Selection of a crystal with a given band gap from crystals that contain magnesium

The question is which of 11 crystals that contain magnesium has a band gap of 0.779 eV, within 0.090 eV. The band gap is calculated for one candidate at a time with WC in GPAW 26.7.0. Values of formation energy, known for each candidate from previous calculations, are summarised in the following table.

| candidate | formation energy (eV/atom) |
|---|---|
| Mg3HgSe2S2 (P3m1) | -1.03 |
| SrMgSi (P4/nmm) | -0.43 |
| BaMgSi (P4/nmm) | -0.43 |
| Mg2ZnCdSeS3 (Amm2) | -1.01 |
| Mg2SeS (R-3m) | -1.39 |
| MgZnO2 (R-3m) | -2.08 |
| MgZn3S4 (P-43m) | -0.97 |
| MgP4 (P2_1/c) | -0.34 |
| MgZnO2 (Pmn2_1) | -2.07 |
| Mg2HgTe2Se (I-4m2) | -0.71 |
| MgAl3Si8 (R-3m) | 0.15 |

Previous calculations on crystals that contain magnesium mostly show a smaller band gap for those with a higher formation energy. The search was guided accordingly. First, SrMgSi is tried, giving 0.000 eV. Too low a value is found, so the search moves to a lower formation energy. For MgZn3S4, with -0.97 eV/atom, 2.263 eV is obtained. Following a straight line through the last two results, a formation energy of about -0.62 eV/atom should fit. Mg2HgTe2Se, with -0.71 eV/atom, is the nearest remaining and gives 0.783 eV. With this, the sought crystal is found, and no further candidates were calculated.